At which share of Se replaced by S does SnPbSe2 (P4/mmm) attain a volume per atom of 24.70 Å³, within 0.10 Å³? PBEsol calculations in GPAW 26.7.0 address this. Runs are available at 0, 25, 50, 75 and 100 % and at no intermediate values.

At 50 %, the initial calculation yields 26.01 Å³. Above target after one run, the search continues at 100 %, with a result of 24.65 Å³. Reaching 24.65 Å³ at 100 %, the calculation meets the target.